For Zn (fcc), the pressure depends on volume per atom. The aim is a value of 3.3 GPa, within 0.4 GPa. The calculations are done with PBE0 in the unnamed plane-wave code. The settings at which a calculation may be performed are restricted to 14.563, 15.473, 15.776 and 16.08 Å³.

The first run is at 15.473 Å³. It gives -1.3 GPa.

So far the result was too low. It is known that a smaller volume means a higher pressure. That pointed to 14.563 Å³ as the next setting. The run gave 3.2 GPa. The target is 3.3 GPa, and this is within the tolerance. We stop here.